Looking through crystals of three elements for a set value of maximum zone-centre phonon frequency without LO shift

Which of these 14 crystals of three elements reaches a maximum zone-centre phonon frequency without LO shift of 219.7 cm⁻¹, within 30.0 cm⁻¹? We find out by running GFN1-xTB in tblite on one candidate after another.

We start from known values. Earlier calculations give the following mean nearest-neighbour distances:

| candidate | mean nearest-neighbour distance (Å) |
|---|---|
| In5SbAs4 (R3m) | 2.651 |
| Si2GeSn (Pm) | 2.438 |
| Al2GaAs3 (Imm2) | 2.428 |
| GaIn6P7 (R3m) | 2.545 |
| HfSi5N8 (R-3m) | 1.859 |
| In3As2P (P6_3mc) | 2.603 |
| ZrV3C4 (Pm-3m) | 2.127 |
| AlIn2P3 (I-4m2) | 2.488 |
| B4PN3 (Cm) | 1.636 |
| GeSnC14 (P-4m2) | 1.654 |
| SiGeSn2 (Pmm2) | 2.540 |
| Ga4BAs5 (R3m) | 2.363 |
| Ga3SbN4 (P-43m) | 2.041 |
| In7As3P4 (Cm) | 2.590 |

Among crystals of three elements, a larger mean nearest-neighbour distance mostly goes with a lower maximum zone-centre phonon frequency without LO shift, according to earlier results. That helps us pick the next candidate.

The first candidate is Si2GeSn, and its maximum zone-centre phonon frequency without LO shift comes out as 490.1 cm⁻¹. The value is too high. Going to a larger mean nearest-neighbour distance, the next candidate is In5SbAs4 at 2.651 Å, giving 232.4 cm⁻¹. That is within the tolerance, so the search is over.